The question for this entry: at which biaxial strain in the (0001) plane does the minimum direct gap of SiO2 (P3_221) reach 9.845 eV, within 0.006 eV? We answer it with GLLB-SC calculations in GPAW. We did not relax the structures again here. They come from an earlier relaxation with PBE. The setup allows runs at -2, -1, 0, +1 and +2 % and at nothing in between.

We start at 0 % and get 9.919 eV. That is too high, and a single run does not tell us which way to go, so we make a second run at +1 %. It gives 9.894 eV.

From the last two runs, a straight line predicts the target at roughly +3.0 %. The nearest setting on offer is +2 %. It yields 9.846 eV. This is close enough to the target of 9.845 eV, and the search stops after three runs.